Search over biaxial strain in the (0001) plane for the target mean nearest-neighbour distance of Ga4TeSe2S (R3m)

The question is which biaxial strain in the (0001) plane gives Ga4TeSe2S (R3m) a mean nearest-neighbour distance of 2.4598 Å, within 0.0020 Å. It was answered by calculations with PBE+D3(BJ) in VASP. Bear in mind that we can only look at -2.4, -1.2, 0, +1.2 and +2.4 %, since those are the settings for which runs can be done here.

Starting from 0 %, the first result is 2.4675 Å. The value so far is too high. Since stretching a crystal usually moves its atoms apart, the next setting to try is -2.4 %, which gives 2.4495 Å. From the last two runs, a linear estimate places the target at about -1.0 %. At -1.2 %, the closest available setting, the result is 2.4585 Å. This is within the tolerance of the target, so the search stops here after three runs.